Finding a target band gap among crystals of three elements

Using VASP 6.6.1 with PBE, we calculate the band gap of 12 crystals of three elements one at a time, until one reaches 6.579 eV within 0.300 eV. Each candidate comes with a known mean atomic mass, listed here.

```
candidate,structure,mean atomic mass (u)
CaMgF4,I4_1md,23.40
HfMoO5,I4mm,50.63
Mg4PdO6,R-3c,27.24
Al2AsP,P4/mmm,39.96
ZrCoAs,half-Heusler,75.03
Y3AlN4,C2/m,43.72
Mn2FeCo,P4/mmm,56.16
Zr3VN4,Cmmm,47.58
Li2ClF,P4/mmm,17.08
Nb2Mo4N3,C2/m,67.96
MgHgSe2,P-4m2,95.71
SnSiO4,I4_1/amd,35.13
```

To choose among the candidates, we use a trend seen in earlier results for crystals of three elements: those with a higher mean atomic mass mostly show a smaller band gap.

The first candidate is Y3AlN4, and its band gap comes out as 0.519 eV. This is too low, so we turn to a crystal with a lower mean atomic mass: CaMgF4, whose mean atomic mass is 23.40 u. It gives 6.561 eV. That matches the target of 6.579 eV, so this is the crystal we wanted, and the search is complete after two runs.